Crystals of space group P4/mmm with a desired elastic constant C13

LDA calculations in the unnamed plane-wave code, one candidate at a time, are used to find which of 15 crystals of space group P4/mmm reaches an elastic constant C13 of 49.80 GPa within 4.00 GPa. Previously calculated volumes per atom of the candidates are given below.

\begin{tabular}{lr}
\hline
candidate & volume per atom (Å³) \\
\hline
Mn4Co3Pt & 11.51 \\
MnZnS2 & 14.87 \\
LuAl2BiO6 & 9.87 \\
HfTiN2 & 10.24 \\
ScAl2BiO6 & 9.71 \\
TiRuPb2O6 & 11.69 \\
SrCaSn2O6 & 12.79 \\
LaScAl2O6 & 9.78 \\
Rb2TaNbO6 & 12.72 \\
Mn6ZnGeC2 & 10.30 \\
ZnCr6GeC2 & 10.74 \\
ZnHg & 17.81 \\
NiCu2Hg & 12.65 \\
Mn4Co3Ni & 10.85 \\
TlAg & 20.69 \\
\hline
\end{tabular}

Earlier results show that crystals of space group P4/mmm with a larger volume per atom mostly have a lower elastic constant C13. The selection follows this trend.

First, Mn6ZnGeC2 is calculated: 117.12 GPa.

This is too high, so a crystal with a larger volume per atom follows: MnZnS2 (14.87 Å³), giving 48.79 GPa.

This crystal fulfils the requirement, and the search is complete after two runs.